For Nd2Zn3Tl3 (Pmmm), the biaxial strain in the (010) plane is varied until the in-plane stress is within 0.060 GPa of 0.608 GPa. All runs use PET-OMat-S in UPET 0.3.1. Calculations are available only at -1.6, -0.8, +0.8 and +1.6 %.

At −0.8 %, the first calculation yields −0.519 GPa. The current value is too low. Since more stretching needs more tensile stress, the next setting is +1.6 %, which gives 0.718 GPa. The results at −0.8 % and +1.6 % enclose the target. A run at +0.8 %, between the two, gives 0.439 GPa. The search ends without a match. The target 0.608 GPa lies between the results for the adjacent settings +0.8 % and +1.6 %, and both are outside the tolerance. +1.6 % comes closest (0.718 GPa). A straight line between the two results gives about +1.28 %.